### Screening crystals that contain germanium by band gap

Here we go through 14 crystals that contain germanium, calculating the band gap of one at a time with HSE06+D3(BJ) in VASP, until one reaches 1.7 eV within 0.2 eV. Structure relaxation had been done separately, with PBEsol. Each candidate's mean atomic mass is available in advance, as listed below.

```
candidate           mean atomic mass (u)
CaGaGeH (P3m1)                      45.9
Si2GeO6 (C2)                        25.0
GeSeS (Pc)                          61.2
GeO2 (P1)                           34.9
GeSnN2 (Ima2)                       54.8
SrSiGePbO6 (Pmmm)                   49.2
SiGeO4 (Pmn2_1)                     27.5
MgCdGe2P4 (I-4)                     50.7
MgGeP2 (I-42d)                      39.7
CaGeCS (Pmm2)                       39.2
CdGeP2 (I-42d)                      61.7
GeO2 (P6_222)                       34.9
GeSeS (I2_12_12_1)                  61.2
SiGeO4 (P6_3mc)                     27.5
```

Earlier results for crystals that contain germanium show that those with a higher mean atomic mass mostly have a smaller band gap. This guides the choice of candidates. The search begins with GeSnN2. Its calculated band gap is 1.1 eV. Too low, so we pick a lower mean atomic mass. For SrSiGePbO6, with 49.2 u, we get 1.8 eV. So this is the crystal that matches the target of 1.7 eV, and the search ends.